At which biaxial strain in the (0001) plane does the band gap of BN (P6_3/mmc) come to 4.25 eV, within 0.02 eV? We answer this with calculations using r2SCAN+rVV10 in VASP. The settings available for the runs were -2.4, -1.2, 0, +1.2 and +2.4 %, and no others.

At 0 %, the first calculation gives 4.11 eV. That is too low, and one run does not tell us which way to go, so a second run follows at +1.2 %. It gives 4.01 eV. Going by a straight line through the last two runs, the target lies at about -1.7 %. So the next run is at -1.2 %, the nearest possible setting, which gives 4.21 eV. The direction was right, the step too small. At -2.4 %, further on, the result is 4.31 eV. The settings -2.4 % and -1.2 % are neighbours, and the target of 4.25 eV lies between their results, yet neither result falls within the tolerance. The closer of the two is -1.2 %, with 4.21 eV. A straight line between the two results reaches 4.25 eV at about -1.7 %.